Among 12 crystals that contain indium, the one with a volume per atom of 12.963 Å³, within 0.500 Å³, is sought. The volume per atom is calculated for one candidate at a time with PET-OMAD-S in UPET 0.3.1. For all candidates, the mean atomic mass is available beforehand. The values are listed below.

```
candidate              mean atomic mass (u)
ScAl2InN4 (Pm)                        33.72
Mg2In2CdSiO8 (Cm)                     39.05
InAlSb2 (R-3m)                        96.33
InAuBi (half-Heusler)                173.59
InCuAu2Sn (P3m1)                     138.20
GaInS3 (R3c)                          56.14
AlGaIn2N4 (Aem2)                      47.80
Al2In3AsP4 (R3m)                      59.72
InMo3Te3 (P6_3/m)                    112.21
InBN2 (Cm)                            38.41
Ga3InAsP3 (P3m1)                      61.48
In5Au6Bi (R32)                       163.74
```

The choice of the next candidate was guided by earlier results for crystals that contain indium, according to which the volume per atom mostly rises with the mean atomic mass. The first candidate is InAlSb2, for which a volume per atom of 25.239 Å³ is obtained. Since the value is too high, the search moves to a lower mean atomic mass. For ScAl2InN4, with 33.72 u, 12.419 Å³ is obtained. A straight line through the last two results places the target at a mean atomic mass of about 36.38 u. Of the remaining candidates, InBN2 (38.41 u) comes closest and gives 10.117 Å³. Against the expected tendency, InBN2 gives a value further from the target, so the mean atomic mass cannot be the sole criterion. Further calculations are performed. With the result below the target, Ga3InAsP3 is selected next for its higher mean atomic mass of 61.48 u. This yields 22.058 Å³. A linear estimate from the two most recent results points to a mean atomic mass of about 43.91 u. The nearest remaining candidate is AlGaIn2N4, with 47.80 u, for which 13.022 Å³ is obtained. This is within the tolerance of the target, 12.963 Å³, and this crystal is therefore identified as the one sought. The search ended after five runs.